For ZrHfV2Si4 (Pmm2), the pressure is sought at which the mean nearest-neighbour distance comes to 2.517 Å (within 0.002 Å). Calculations with r2SCAN in GPAW were used for this. Runs can only be performed at the following settings: 0, 2.5, 5 and 10 GPa.

A first calculation was made at 0 GPa, giving 2.537 Å. The value so far is too high. Since pressure usually brings the atoms closer together, the next run uses 5 GPa, which gives 2.517 Å. That lies within the tolerance, and no further runs were needed.